This workflow looks for the biaxial strain in the (0001) plane that brings the effective electron mass of Na3LiS4 (P-3m1) to 0.85 mₑ, with a tolerance of 0.02 mₑ. The calculations use LDA in VASP. The set of settings for which runs can be carried out is fixed to -2.4, -1.2, 0, +1.2 and +2.4 %.

A first run is made at +1.2 %. It gives 0.78 mₑ.
The value so far is too low, but one run gives no direction. A second run at -1.2 % gives 0.55 mₑ.
A linear estimate from the last two results places the target near +1.9 %. The next run is therefore at +2.4 %, the closest setting available, and it gives 0.84 mₑ.
This meets the target: at +2.4 %, the result is 0.84 mₑ. In total, three runs were needed.